**Setting the volume per atom of Ba2ZrHfO6 (Fm-3m) with the biaxial strain in the (001) plane: a worked example**

The target is a volume per atom of 14.307 Å³ for Ba2ZrHfO6 (Fm-3m). A deviation of up to 0.020 Å³ is acceptable. We change the biaxial strain in the (001) plane and calculate with PBEsol in VASP. Keep in mind that only a few settings are available. They are -1, -0.5, 0, +0.5 and +1 %.

The first run is at 0 %. It gives 14.529 Å³.

The current value is too high. Here the physics helps, since stretching a crystal usually gives it more volume. The next setting is therefore -1 %. It gives 14.314 Å³.

The result is close enough to the target of 14.307 Å³. We can stop the search now.